## InAgO2 (R-3m): setting the volume per atom with the strain along [1-100] under uniaxial stress

At what strain along [1-100] under uniaxial stress does the volume per atom of InAgO2 (R-3m) come to 14.780 Å³, within 0.020 Å³? Calculations with optB86b-vdW in VASP answer this. The available settings are limited to -2.4, -1.2, 0, +1.2 and +2.4 %.

At +1.2 %, the first calculation yields 15.027 Å³.
Our current value is too high, and stretching a crystal usually gives it more volume. The search therefore moves to -1.2 %, which gives 14.852 Å³.
From a straight line through the previous two runs, the estimate is about -2.2 %. The next run is at -2.4 %, as near to it as we can get, giving 14.768 Å³.
That is within the tolerance, so the search ends here.